# Matching a target density in Si3Ge (R3m) by varying the biaxial strain in the (0001) plane

For Si3Ge (R3m), the aim is a density of 3.136 g/cm³ within 0.006 g/cm³. The biaxial strain in the (0001) plane is varied, and each setting is calculated with SevenNet-l3i5 in SevenNet. The calculations are restricted to the following settings: -1.5, -0.75, 0, +0.75 and +1.5 %.

Starting at 0 %, we obtain 3.076 g/cm³. With the value too low, the choice of the next setting follows from the fact that stretching a crystal usually lowers its density. Accordingly, -1.5 % is tried next, and it yields 3.138 g/cm³. The search is therefore complete after two runs.